This search goes through 12 crystals that contain silicon to find one whose bulk modulus is 82.02 GPa, within 5.00 GPa. Candidates are run one at a time with PET-OMat-S in UPET 0.3.1.

The table below lists the formation energy of every candidate, as known from earlier calculations.

| candidate | structure | formation energy (eV/atom) |
|---|---|---|
| Si5Sn3 | P3m1 | 0.205 |
| Si7Sn | Amm2 | 0.084 |
| Si7GeSn2C2 | Cm | 0.328 |
| TiVSi | P4/nmm | −0.404 |
| Ta3Si4As2 | C222 | −0.310 |
| SiGe | Imm2 | 0.016 |
| Ni4Pd3Si | Pm | −0.163 |
| SiGe2Sn3 | Imm2 | 0.057 |
| NiIr3Si2Ge2 | Pm | −0.483 |
| Ti2PdSi2 | P4/mbm | −0.797 |
| PdIrSiGe | Pm | −0.506 |
| Si2Sn3 | R3m | 0.171 |

To choose the next candidate, the workflow relies on earlier results for crystals that contain silicon: in these, a higher formation energy mostly comes with a lower bulk modulus.

The first candidate is NiIr3Si2Ge2, and its bulk modulus comes out as 173.29 GPa. The result is above the target. We move to a crystal with a higher formation energy, Si7Sn at 0.084 eV/atom, and obtain 77.33 GPa. This crystal therefore meets the target of 82.02 GPa, and the search is complete after two runs.